This workflow looks for the pressure that brings the reflectance at 589 nm of Kr (fcc) to 4.3 %, with a tolerance of 0.1 %. The calculations use HSE06+D3 in VASP. The set of settings for which runs can be carried out is fixed to 0, 2, 4, 6 and 8 GPa.

The starting point is 0 GPa, and the result there is 2.3 %. Because the first run was made at an extreme setting and came out too low, every remaining choice lies on one side of it. The workflow therefore moves to 2 GPa, and this run returns 3.9 %. This is closer, but the target has not yet been reached. The next run continues in the same direction, at 6 GPa, and gives 5.2 %. A straight line through the last two runs reaches the target at about 3.2 GPa. The nearest available setting is 4 GPa, which gives 4.6 %. The search ends without a setting inside the tolerance. Between 2 GPa and 4 GPa, two adjacent settings, the result passes through 4.3 %, yet neither run is close enough. The nearer one is 4 GPa, giving 4.6 %, and a linear estimate puts the target at roughly 3.1 GPa.